**The uniaxial stress of NbFeS4 (P-6m2) as we varied the strain along [1-100] under uniaxial stress**

We used GPAW with PBE+D3(BJ) to work out which strain along [1-100] under uniaxial stress gave NbFeS4 (P-6m2) a uniaxial stress of −2.810 GPa, allowing 0.300 GPa either way. Only the settings -2, -1, +1 and +2 % are admissible for the calculations.

We started at −1 % and got −1.438 GPa.

Since more stretching needs more tensile stress, and our value was too high, we went to −2 % next. It came out at −2.941 GPa.

This was close enough to −2.810 GPa, so no further runs were needed.

For exactly −2.810 GPa, interpolating between the runs gave a setting of about −1.91 %.